### Search over biaxial strain in the (001) plane for a given band gap in Al2O3 (C2/m)

At which biaxial strain in the (001) plane does the band gap of Al2O3 (C2/m) reach 6.499 eV, within 0.020 eV? This is answered with HSE06@PBE calculations in GPAW. Structures used here come from an earlier relaxation with PBE. Calculations can be carried out only at the following settings: -2, -1, 0, +1 and +2 %.

The search starts at 0 %, which gives 6.291 eV. This is too low, and one run does not show which way to go, so a second run is made at +2 %. It gives 6.021 eV. The last two runs, joined by a straight line, put the target near -1.5 %. -2 % is the closest available setting and gives 6.506 eV. This meets the target of 6.499 eV within the tolerance, and no further runs are needed after three runs.